### A step-by-step search among crystals of space group R32 that contain oxygen for a target band gap

In this example we search among 13 crystals of space group R32 that contain oxygen. The goal is a band gap of 5.6 eV, within 0.1 eV. We run HSEsol calculations in VASP 6.6.1, one candidate after another. All structures had been relaxed in advance. That relaxation used PBEsol, a different method.

Each candidate has a known mean atomic mass. The following table lists them.

| candidate | mean atomic mass (u) |
|---|---|
| LaCo3B4O12 | 27.55 |
| ScAlO3 | 23.99 |
| ScInO3 | 41.55 |
| LaFe3B4O12 | 27.08 |
| LaSc3B4O12 | 25.45 |
| ScIn3O6 | 48.54 |
| AlInO3 | 37.96 |
| YScAl2O6 | 28.38 |
| LaYGa2O6 | 46.33 |
| GaInO3 | 46.51 |
| ScGaO3 | 32.54 |
| AlGaO3 | 28.94 |
| Sc2ZrPbO6 | 48.43 |

We can use earlier results for crystals of space group R32 that contain oxygen. In these, a higher mean atomic mass usually comes with a smaller band gap. So the mean atomic mass helps us choose.

1. The first candidate is LaSc3B4O12. Its band gap comes out as 6.4 eV.
2. The target is lower than this. We move to a crystal with a higher mean atomic mass. That is ScGaO3, at 32.54 u. The result is 5.6 eV.

Here we have found the crystal we were looking for. No more candidates need checking.